We sought the pressure at which the lattice parameter b of H15C14SO (P-1) reaches 7.63 Å within 0.01 Å, using r2SCAN+D3(BJ) calculations in the unnamed code. Calculations are available only at the following settings: 0, 1, 2 and 4 GPa.

The first run, at 4 GPa, gives 7.47 Å. Because pressure usually shortens the lattice parameters, a value that is too low indicates on which side the target lies. The next run was therefore made at 1 GPa and yielded 7.64 Å. The result is within the tolerance, so no further runs were required. Interpolation between the calculated points places the exact value of 7.63 Å near 1.18 GPa.